This search looks for a crystal with a refractive index of 2.71, within 0.03, among 12 crystals of space group Cm that contain sulfur. Each candidate is calculated separately with PBEsol as implemented in the unnamed plane-wave code. Values of band gap for the candidates, as obtained in earlier calculations, are collected below.

| candidate | band gap (eV) |
|---|---|
| MgCdSeS | 1.5 |
| Li2MgSiSe3S | 2.4 |
| Mg4Te3S | 1.8 |
| CuAg2SeC3S2N3 | 1.9 |
| Na3Y3Se5S | 1.8 |
| Mg2Cd2SeS3 | 1.8 |
| Al3GaTe2S4 | 1.9 |
| Zn2AlAgSeS3 | 1.6 |
| CaCu2SiSeS3 | 1.4 |
| Na2LiTaSe3S | 2.7 |
| Ga4Te2Se3S | 1.5 |
| Ga4Te2SeS3 | 1.8 |

The selection relies on a trend seen in earlier results for crystals of space group Cm that contain sulfur: a larger band gap mostly accompanies a lower refractive index.

Starting with Na3Y3Se5S, the calculated refractive index is 2.46. As the result lies below the target, MgCdSeS is chosen next for its smaller band gap of 1.5 eV. It yields 2.35. The result for MgCdSeS moved away from the target, contrary to the rule of thumb, so the band gap alone does not determine the outcome. The search continues. Since the value falls short of the target, the search moves to a smaller band gap and takes CaCu2SiSeS3 (1.4 eV). Its result is 2.72. This meets the target within the tolerance, and the crystal sought is thus identified.